Goal: among 12 crystals that contain lithium, find one with a band gap of 4.529 eV (tolerance 0.200 eV). Each candidate is calculated separately in CP2K 2026.2 at the optB88-vdW level. Before these calculations, all structures had been relaxed using PBEsol.

Known mean atomic masses of the candidates:

| candidate | mean atomic mass (u) |
|---|---|
| Li6H5F (C2/m) | 5.47 |
| LiAgCl2 (P4/mmm) | 46.43 |
| LiBiTeSe (Pmn2_1) | 105.62 |
| Li2SnO3 (Cmc2_1) | 30.10 |
| LiMgPt4 (P-6) | 135.26 |
| Li6HS2I (C2) | 23.37 |
| Li2CO3 (C2/c) | 12.31 |
| Li6HS2Br (C2) | 18.67 |
| LiF (rock salt) | 12.97 |
| LiC6 (P6/mmm) | 11.29 |
| LiAuCl2 (P4/mmm) | 68.70 |
| LiCuCl2 (P4/mmm) | 35.35 |

Choice of candidate uses a trend from earlier results: among crystals that contain lithium, those with a higher mean atomic mass mostly have a smaller band gap. For Li6HS2I, taken first, the band gap is 3.352 eV. The result is below target. Next comes Li6H5F, whose mean atomic mass is lower at 5.47 u, and it gives 4.417 eV. It meets the target of 4.529 eV. This is the crystal sought.